Task: find which of 10 crystals that contain silicon has a refractive index of 3.101, within 0.020. Refractive index is calculated one candidate at a time with PBEsol in the unnamed plane-wave code. For each candidate, the minimum direct gap is available from earlier calculations. The values are as follows.

```
candidate   structure  minimum direct gap (eV)
Si2CN4         P2_1/m                    2.377
ThSiO4       I4_1/amd                    5.074
HfSi4C5           I-4                    1.908
TiSiO4          I-4m2                    2.434
Ca2SiGeO6       Fm-3m                    2.132
Mg2SiGeN4          Pc                    3.608
Ba2SiGeN4         I-4                    2.574
BaNa2SiSe4      I-42m                    2.175
Al2SiGeO7          Cm                    3.670
Si2GeN4            P1                    3.723
```

Earlier results for crystals that contain silicon show that those with a larger minimum direct gap mostly have a lower refractive index. This guides the choice of the next candidate.

1. The search starts with Ba2SiGeN4: refractive index is 2.506.
2. To raise the value, HfSi4C5 (minimum direct gap 1.908 eV, so smaller) is tried: 3.098.

The result lies within the tolerance, so the search stops at this crystal.